## Share of Hg replaced by Sb as a means of setting the extinction coefficient at 193 nm of HgTe (zinc blende)

For HgTe (zinc blende), we seek the share of Hg replaced by Sb that yields an extinction coefficient at 193 nm of 1.838 to within 0.010, by means of PBEsol calculations in VASP 6.6.1. Runs are available exclusively at 0, 6.25, 12.5 and 25 %, and no intermediate settings were examined.

At 0 %, the first run returns 2.087. With the extreme setting yielding an excessive value in the first run, the remaining candidates all lie on a single side. The subsequent calculation at 6.25 % returns 2.081.

Moving further in the same direction, to 12.5 %, is required, as the last step did not go far enough. The result is 1.931. The last step went the right way but stopped short of the target, so 25 % is tried next, returning 1.838. Agreement with 1.838 is thus achieved within the tolerance, concluding the search after four runs.